We look for the pressure at which PdSb (NiAs type) has a c-axis product of resistivity and mean free path of 10.202 ×10⁻¹⁶ Ω m². A deviation of up to 0.007 ×10⁻¹⁶ Ω m² is accepted. The calculations use PBEsol in VASP. Runs can be carried out at 0, 1, 2 and 4 GPa and at no other settings.

We begin with a run at 0 GPa. This gives 10.315 ×10⁻¹⁶ Ω m².

With the starting setting at the edge of what is available and its result above the target, the search can only proceed in one direction. It moves to 1 GPa, where the calculation returns 10.306 ×10⁻¹⁶ Ω m².

The value moved toward the target without reaching it. The search continues in the same direction at 2 GPa. It yields 10.200 ×10⁻¹⁶ Ω m².

The result falls inside the tolerance. The search is complete.

Between the runs, the value would be exactly 10.202 ×10⁻¹⁶ Ω m² at about 1.98 GPa, by interpolation.

Here is the complete list of runs described above. They appear in the order in which they were carried out.

| pressure (GPa) | c-axis product of resistivity and mean free path (×10⁻¹⁶ Ω m²) |
|---|---|
| 0 | 10.315 |
| 1 | 10.306 |
| 2 | 10.200 |